One at a time, 11 crystals that contain sulfur are calculated with PBE in VASP 6.6.1 until one has a density of 3.3 g/cm³, within 0.2 g/cm³. Each candidate's mean atomic mass is known beforehand. The values are as follows.

| candidate | mean atomic mass (u) |
|---|---|
| PdS (rock salt) | 69.24 |
| Zn2Hg2PbS5 (Imm2) | 89.94 |
| Cd6Se5S (C2/m) | 91.78 |
| GeS2 (rutile) | 45.58 |
| TiV2WS8 (C2/m) | 49.17 |
| Mg6CuS7 (R-3m) | 30.99 |
| RuS2 (rutile) | 55.06 |
| Ti3Sn3S2O2 (C2) | 59.58 |
| CuS (Cmcm) | 47.80 |
| Mg2ZnCdS4 (I-42m) | 44.33 |
| Cd3Pb3Te3SeS2 (Cm) | 123.73 |

In earlier results for crystals that contain sulfur, the density was mostly higher where the mean atomic mass was higher. This rule, limited to crystals that contain sulfur, informs the selection.

Starting with TiV2WS8, the result is 4.4 g/cm³. Above the target, so the search moves to a lower mean atomic mass. Mg6CuS7, with 30.99 u, gives 3.0 g/cm³. Joining the last two points with a straight line gives a mean atomic mass near 34.89 u. Mg2ZnCdS4, with 44.33 u, is nearest among the rest and gives 3.2 g/cm³. This crystal is the one sought. The search is complete after three runs.